The question here is at which pressure the density of Mo (bcc) reaches 10.154 g/cm³, within 0.010 g/cm³. I answered it with spline MEAM calculations in LAMMPS. Runs are possible only at the following settings: 0, 1.5, 3 and 6 GPa.

The search begins at 0 GPa. Here the result is 10.028 g/cm³. So far the result is too low. Since pressure raises the density, the next setting should be 3 GPa. The run with 3 GPa gives 10.151 g/cm³. With 10.151 g/cm³, the run at 3 GPa is close enough to 10.154 g/cm³. This took two runs.